The task is to find the pressure at which GaAs (zinc blende) has a density of 5.439 g/cm³, within 0.020 g/cm³. The runs use PET-OMAD-S in UPET. Only the following settings are available: 0, 2, 4 and 6 GPa.

Run one is made at 0 GPa and gives 5.287 g/cm³. The value so far is too low. Since pressure raises the density, the next setting is 4 GPa, which gives 5.586 g/cm³. A straight line through the last two runs reaches the target at about 2.0 GPa. The nearest available setting is 2 GPa, which gives 5.444 g/cm³. Since this lies within the tolerance of the target value, no further runs are needed.